We sought, among 12 crystals of space group R-3m, one with an effective electron mass of 0.418 mₑ, within 0.030 mₑ. The effective electron mass was calculated for one candidate at a time, using r2SCAN in GPAW. For each candidate, the table below lists the band gap from earlier calculations.

| candidate | band gap (eV) |
|---|---|
| NaTlS2 | 1.09 |
| NaNbN2 | 1.34 |
| Li2HCl | 4.65 |
| Rb4HgP2 | 1.05 |
| CuSbF4 | 1.18 |
| RbN3 | 4.47 |
| NaN3 | 4.50 |
| K4CdSb2 | 1.18 |
| SrP2C | 1.19 |
| KN3 | 4.73 |
| MgGeN2 | 3.02 |
| CaSnN2 | 0.59 |

For crystals of space group R-3m, earlier results indicate that the effective electron mass is mostly larger where the band gap is larger. This served as a guide in the search.

1. Starting with NaNbN2, we obtain an effective electron mass of 0.639 mₑ.
2. Being too high, the value calls for a smaller band gap. For CaSnN2, with 0.59 eV, the result is 0.276 mₑ.
3. From the last two results, a straight line meets the target at a band gap of roughly 0.88 eV. Among those left, Rb4HgP2 is nearest with 1.05 eV, and its result is 0.302 mₑ.
4. The result falls short of the target. Moving to a larger band gap, we calculated CuSbF4 (1.18 eV) and obtained 1.149 mₑ.
5. With the value above the target, we turned to NaTlS2, whose band gap is smaller at 1.09 eV, giving 0.410 mₑ.

Accordingly, this is the crystal being sought, found after five runs.